### Step by step: setting the strain normal to the plane of Sr2TiMnO6 (P4/mmm) with the biaxial strain in the (001) plane

We look for the biaxial strain in the (001) plane at which Sr2TiMnO6 (P4/mmm) has a strain normal to the plane of 0.5 %. A result within 0.1 % of this counts as a match. All runs use PBEsol in VASP 6.6.1. To answer this, we work with a short list of settings: -1.6, -0.8, +0.8 and +1.6 %. No other settings can be used for the runs.

We begin at -1.6 %. This first run gives 1.0 %.

Let us use what we know from physics. The current value is too high, and a crystal that is stretched in a plane usually gets thinner across it. That points us toward -0.8 %, and the calculation gives 0.5 %. We have reached 0.5 % within the tolerance, and the search ends here.